The aim is to identify, among 10 crystals of space group R-3m, one with a maximum zone-centre phonon frequency without LO shift of 373.9 cm⁻¹ within 10.0 cm⁻¹, and to this end the candidates are calculated one at a time with LDA in SIESTA. Previous calculations supply the mean nearest-neighbour distance of all candidates considered here, which are listed in the following table.

```
candidate  mean nearest-neighbour distance (Å)
LiAgCl2                                 2.5695
Bi2S3                                   2.7830
GaS                                     2.3298
InPbTe                                  2.8677
Sb2S3                                   2.7171
ZnPbS2                                  2.6383
AgAuO2                                  2.0659
CuPdO2                                  1.9321
Sb2Te3                                  3.0368
As2S3                                   2.5325
```

For crystals of space group R-3m, earlier results indicate that a larger mean nearest-neighbour distance mostly comes with a lower maximum zone-centre phonon frequency without LO shift. This relation is used to direct the search.

The search begins with ZnPbS2, whose maximum zone-centre phonon frequency without LO shift comes out as 282.8 cm⁻¹. The result lies below the target, so the next candidate should have a smaller mean nearest-neighbour distance. This is GaS, whose mean nearest-neighbour distance is 2.3298 Å, and it yields 371.4 cm⁻¹. It follows that this is the crystal being looked for, found after two runs.